# Determination of the pressure at which ZrHf2TiO8 (Cm) attains a given effective electron mass

The effective electron mass of ZrHf2TiO8 (Cm) is to be brought to 0.95 mₑ, with a tolerance of 0.01 mₑ, by varying the pressure. All values are obtained from PBEsol calculations in CP2K 2026.2. The settings at which a calculation may be performed are restricted to 0, 2, 4 and 8 GPa.

The search is begun at 0 GPa, where 0.99 mₑ is found.

At the first setting, which lies at one end of those available, the value is too high. It follows that the next candidate is 2 GPa. This run gives 0.95 mₑ.

Since this lies within the tolerance, no further run is needed.